Identifying, among crystals of space group R3m that contain carbon, a crystal with a given Young's modulus

The question is which of 9 crystals of space group R3m that contain carbon has a Young's modulus of 250 GPa, within 10 GPa. The Young's modulus is calculated with PBE in the unnamed code, one candidate at a time.

Earlier calculations give the volume per atom for each candidate, as shown below.

| candidate | volume per atom (Å³) |
|---|---|
| In2CS | 21.6 |
| HgSnCO | 17.2 |
| Al2CS | 15.7 |
| SiSnC2 | 13.4 |
| SiC | 10.5 |
| Si4PbC5 | 12.0 |
| GeSnC2 | 14.3 |
| Al2TeC | 19.6 |
| TiZnSeC | 18.1 |

In earlier results for crystals of space group R3m that contain carbon, the Young's modulus mostly falls as the volume per atom rises, and this relation guided which candidate came next.

The initial candidate, HgSnCO, has a calculated Young's modulus of 118 GPa.

This is too low, so a crystal with a smaller volume per atom is taken next: GeSnC2, with a volume per atom of 14.3 Å³. It gives 252 GPa.

Its result meets the target of 250 GPa within the tolerance, which identifies it as the crystal sought.